### Finding the strain along [0001] under uniaxial stress at which MnFeNi (P3m1) reaches a chosen mean nearest-neighbour distance

Using VASP with optB88-vdW, several runs were made to find the strain along [0001] under uniaxial stress at which MnFeNi (P3m1) has a mean nearest-neighbour distance of 2.3915 Å, allowing a difference of 0.0004 Å. It should be kept in mind that runs are possible only at -2.25, -1.5, -0.75 and 0 %.

The search starts at -1.5 %, where the result is 2.3855 Å.

Because stretching a crystal usually moves its atoms apart, and the value at this point is too low, it makes sense to move to 0 %. This run gave 2.3914 Å. This result is close enough to the target of 2.3915 Å, and the search stops after two runs.